For ZrGeO4 (I4_1/a), the question is which biaxial strain in the (110) plane gives a volume per atom of 10.705 Å³ within 0.020 Å³. It is answered with rigid-ion Morse calculations, run in LAMMPS. Only the settings -1.2, 0, +1.2 and +2.4 % are available for runs.

At −1.2 %, the first run yields 10.388 Å³. Here the value is too low, and stretching a crystal usually gives it more volume. This points to 0 % as the next setting, which yields 10.536 Å³.

A straight line through the last two runs reaches the target at about +1.4 %. The nearest available setting is +1.2 %, which gives 10.694 Å³. The result lies within the tolerance, and the search stops here.